## Screening crystals that contain magnesium by their mean nearest-neighbour distance

This section shows how to search a set of 9 crystals that contain magnesium for a mean nearest-neighbour distance of 2.0076 Å, within 0.0300 Å. The mean nearest-neighbour distance of each candidate is calculated in turn with PBEsol in Quantum ESPRESSO 7.5.

We already know the mean atomic mass of all candidates. It is listed below.

```
candidate	mean atomic mass (u)
MgZn2Se3 (P3m1)	65
K2MgI4 (I4/mmm)	87
MgZn2CdS4 (P3m1)	49
MgZn2CdO4 (Pm)	41
Mg2HgTe3 (P3m1)	105
Mg2SeS (P4/mmm)	40
Li2Mg2CO (R3m)	15
MgCO3 (R-3c)	17
MgZnCd2Te4 (P222_1)	103
```

Within crystals that contain magnesium, earlier results show that the mean nearest-neighbour distance is mostly larger when the mean atomic mass is higher. This observation guides the choice that follows.

To begin with, we calculate K2MgI4 and find a mean nearest-neighbour distance of 3.0266 Å. We are above the target, so we look for a lower mean atomic mass. The choice falls on MgCO3, with 17 u, which gives 1.4528 Å. Assuming a straight line through the two most recent points, the target should correspond to a mean atomic mass of about 42 u. We therefore calculate MgZn2CdO4, whose mean atomic mass of 41 u is closest, and obtain 1.9905 Å. With this result we have found the crystal we were looking for, and no further candidates need to be examined.